## Screening crystals of space group R3m for a given minimum optical phonon frequency

The aim is to find which of 11 crystals of space group R3m has a minimum optical phonon frequency of 36 cm⁻¹, to within 3 cm⁻¹. The minimum optical phonon frequency is calculated for one candidate at a time with PET-OMat-S in UPET 0.3.1. The candidates and their bulk modulus, as obtained in earlier calculations, are tabulated below.

```
candidate   bulk modulus (GPa)
Ti2Al2Cu                 98.63
B5Sb3As2                106.18
LuCoNiO4                140.47
MgZn4Se4S                54.70
Zn2TeSe                  47.54
TiSiC2                  171.97
Al4GaN5                 186.21
Ta2CoNiSi2              195.08
MgSnTeSe                 40.11
HfVN2                   175.85
Al4InP4N                 82.50
```

In earlier work on crystals of space group R3m, those with a higher bulk modulus were mostly found to have a higher minimum optical phonon frequency. Candidates are picked with this in mind. Starting with B5Sb3As2 gives a minimum optical phonon frequency of 69 cm⁻¹. This is too high, so a crystal with a lower bulk modulus comes next: MgZn4Se4S, whose bulk modulus is 54.70 GPa. It gives 35 cm⁻¹. This crystal is therefore the one being looked for.